**Matching a target density within crystals of four elements**

To find which of 12 crystals of four elements has a density of 4.7 g/cm³ within 0.1 g/cm³, candidates are calculated one at a time with PBEsol in ABINIT 10.8.3.

The mean atomic mass of each candidate is already known and is listed below:

| candidate | mean atomic mass (u) |
|---|---|
| VMoSi3Ge (Amm2) | 50.6 |
| HfTiGe2O8 (I-4) | 41.6 |
| AlGa3AsP3 (Amm2) | 50.5 |
| MgZrAl2O6 (P4/mmm) | 26.5 |
| CaMoSnO6 (P312) | 39.0 |
| CaTi2SnO6 (Fm-3m) | 35.1 |
| Li3AlGa2O6 (Cm) | 23.6 |
| TaRuWMo (F-43m) | 140.5 |
| Si3GeSn2N8 (R3m) | 36.2 |
| YCuSO (Pmm2) | 50.1 |
| GaInSb2N4 (P3m1) | 60.5 |
| NaLiTa2O6 (R3) | 48.8 |

For crystals of four elements, earlier results suggest that the density is mostly higher where the mean atomic mass is higher. The choice of candidates follows this trend.

The first candidate is HfTiGe2O8, with a density of 7.1 g/cm³. The result is above the target. The next candidate, Li3AlGa2O6, has a lower mean atomic mass of 23.6 u and gives 3.7 g/cm³. On a straight line through the two latest results, the target corresponds to a mean atomic mass near 28.9 u. Next is MgZrAl2O6, the closest of those left at 26.5 u. It gives 4.7 g/cm³. This crystal is the one that was looked for, so the search ends after three runs.